We look for the strain along [0001] under uniaxial stress that brings the volume per atom of Ti3Co3Si2Ge (P-6) to 12.725 Å³, with a tolerance of 0.010 Å³, using PBEsol calculations in VASP. Calculations can only be run at the following settings: -1.5, 0, +1.5 and +3 %.

Starting at +3 %, we obtain 12.922 Å³. Our value is too high. It is known that stretching a crystal usually gives it more volume, so the search continues with +1.5 %. This gives 12.850 Å³. From a straight line through the two most recent points, the target lies near -1.1 %. At -1.5 %, the nearest available setting, the result is 12.731 Å³. This result is close enough to the target, so no further runs are needed.